Which biaxial strain in the (100) plane brings the in-plane stress of LiSbSe2 (I4_1/amd) to −0.91 GPa, give or take 0.20 GPa? The answer comes from PET-OMat-S+D3(BJ) calculations in UPET 0.3.1. Results are available for -1.5, -0.75, +0.75 and +1.5 %, and nowhere in between.

The first run, at +0.75 %, gives 0.85 GPa.

It is known that more stretching needs more tensile stress. With the current value too high, the next setting is −0.75 %, and it gives −1.04 GPa.

That result is close enough to −0.91 GPa, and the search stops after two runs.